The question addressed here is what pressure gives CoSi2 (fluorite) a volume per atom of 12.679 Å³, to within 0.030 Å³. Each step is a calculation with PBE, carried out in CP2K. The available settings are limited to 0, 2, 4 and 8 GPa.

The search begins at 0 GPa, which yields 12.823 Å³. The value so far is too high. Since pressure lowers the volume per atom, the next run used 4 GPa, which gave 12.553 Å³. Drawing a straight line through the last two results puts the target near 2.1 GPa. At 2 GPa, the nearest setting available, the value is 12.684 Å³. This is within the tolerance of the target, so the search ends here.